The target is a change in volume per atom of 1.9 %, within 0.3 %, and the candidates are 11 point defects in crystals that contain phosphorus. Calculations with GFN1-xTB in tblite are run for one of them at a time. The following table lists the distance to the site's neighbours for each candidate, taken from earlier calculations.

```
candidate	crystal structure	defect	mean distance to neighbours (Å)
Al2AsP	P-4m2	S-doped, cell of 32 atoms	2.4152
Al2In3P5	R3m	Sb-doped, cell of 30 atoms	2.7338
Al2Ga4As3P3	Cm	C-doped, cell of 36 atoms	2.1319
Al5GaAs2P4	Cm	25% C	2.1194
Ga2InAs2P	P3m1	5.56% S	2.5596
AlGa2As2P	Imm2	25% Pb, −1% biaxial strain in the (010) plane	2.7623
GaIn4AsP4	R3m	Se-doped, cell of 30 atoms	2.6733
In2AsP	P-4m2	6.25% Pb	2.6421
In4AsP3	R3m	Sn-doped, cell of 32 atoms	2.5360
Al2InAsP2	P3m1	25% Se	2.5873
AlGa3As2P2	Pmm2	16.7% Cd	2.6754
```

We are guided by earlier results for point defects in crystals that contain phosphorus, in which those with a larger distance to the site's neighbours mostly show a larger change in volume per atom.

For C-doped Al2Ga4As3P3, the first candidate, the change in volume per atom is -2.9 %. The value falls short, so we go to S-doped Al2AsP, whose distance to the site's neighbours of 2.4152 Å is larger. We obtain 1.8 %. That matches the target of 1.9 %, so this crystal is the one sought.